Finding the thickness of a film with (110) faces that sets the electron affinity of RbBr (CsCl type)

Target: an electron affinity of 1.28 eV for RbBr (CsCl type), within 0.01 eV. Setting: thickness of a film with (110) faces. Method: PBE+D3(BJ) in CP2K. Before these calculations, all structures had been relaxed with LDA. Calculations are available only at 5.6, 11.2, 16.8 and 22.4 Å.

The first run, at 5.6 Å, gives 1.43 eV. The search began at an end of the available settings. That result exceeds the target. The next candidate is 11.2 Å, on the only side left. It yields 1.35 eV. The direction is right. The step was not large enough, so we continue to 16.8 Å. It gives 1.30 eV. The last step went the right way but not far enough. The next run, at 22.4 Å, gives 1.28 eV. It matches the target of 1.28 eV within the tolerance. No further runs are needed.